Target mean nearest-neighbour distance in crystals of space group I4/mcm

Goal: find one of 9 crystals of space group I4/mcm with a mean nearest-neighbour distance of 2.561 Å, within 0.030 Å. Candidates are calculated one by one with AM05 in VASP 6.6.1. Candidates and their known mean atomic mass:

| candidate | mean atomic mass (u) |
|---|---|
| CuAg2 | 93 |
| Ni2B | 43 |
| In2Ag | 113 |
| Al2Cu | 39 |
| W2Ge | 147 |
| In2Cu | 98 |
| Ni2C | 43 |
| BaZrO3 | 55 |
| W2Si | 132 |

For crystals of space group I4/mcm, earlier results link the two properties. Those with a higher mean atomic mass mostly have a larger mean nearest-neighbour distance. The next candidate is chosen on this basis. The search begins with Ni2B, which gives 2.104 Å. The result is below the target. Next is In2Ag, whose mean atomic mass is higher, at 113 u. It gives 2.892 Å. Linear estimate: a mean atomic mass of about 84 u. Nearest remaining candidate: CuAg2 (93 u). Result: 2.552 Å. This crystal is the match. The search took three runs.